Screening crystals that contain silicon for a target minimum direct gap

We want to find, among 10 crystals that contain silicon, one whose minimum direct gap is 3.4 eV to within 0.1 eV. Each candidate is calculated in turn with LDA in FLEUR MaX-R8.1. The crystal structures used here had been relaxed beforehand with PBEsol. Each candidate's mean atomic mass is known in advance, as shown in the following table.

\begin{tabular}{lrr}
\hline
candidate & structure & mean atomic mass (u) \\
\hline
SiO2 & P3\_121 & 20 \\
GeSiC2 & P6\_3mc & 31 \\
ZrSi5N8 & F-43m & 25 \\
HfSi5N8 & F-43m & 31 \\
TiSiO4 & Cmmm & 23 \\
BaAlSiH & P3m1 & 48 \\
Si3Ge & P-4m2 & 39 \\
TiSi5N8 & F-43m & 21 \\
Si3GeO8 & Cmmm & 24 \\
Si3N4 & P6\_3/m & 20 \\
\hline
\end{tabular}

Since earlier results for crystals that contain silicon show that those with a higher mean atomic mass mostly have a smaller minimum direct gap, we let the mean atomic mass guide which candidate comes next.

The first candidate is SiO2, and its minimum direct gap comes out as 5.8 eV. The target lies below this value. The next crystal should have a higher mean atomic mass, and HfSi5N8, at 31 u, is chosen. Its result is 3.3 eV. With this result the search is complete, as this crystal is the one we set out to find.